The band gap of CsRbLi4Cl6 (C2/m) is to be brought to 5.177 eV (tolerance 0.005 eV) by varying the biaxial strain in the (001) plane. Each run uses PBE in CP2K 2026.2. Only the following settings are open for runs: -1, -0.5, 0, +0.5 and +1 %.

The first calculation, at -1 %, yields 5.231 eV.

The starting setting was the end of the available range, and its value was too high. The search can move in one direction only. Next: 0 %, giving 5.180 eV.

That meets the target 5.177 eV within tolerance. Search stopped after two runs.